# The strain along [1-100] under uniaxial stress that gives ZnCoTe2 (R3m) a chosen Fermi velocity

Calculations with PBE, run in CP2K, were used to find the strain along [1-100] under uniaxial stress that brings the Fermi velocity of ZnCoTe2 (R3m) to 3.525 ×10⁵ m/s, allowing a deviation of 0.020 ×10⁵ m/s. All structures were first relaxed with PBEsol, and the properties were then calculated on those geometries. For this question the available runs cover -3, -1.5, 0, +1.5 and +3 % only.

The first run, at 0 %, gives 3.724 ×10⁵ m/s. This is too high, and since a single run does not show which way to go, a second one is made at -3 %, giving 3.864 ×10⁵ m/s.

By a linear estimate from the last two runs, the target should lie near +4.3 %. Using the closest available setting, +3 %, gives 3.526 ×10⁵ m/s. The value is close enough to the target of 3.525 ×10⁵ m/s, which ends the search after three runs.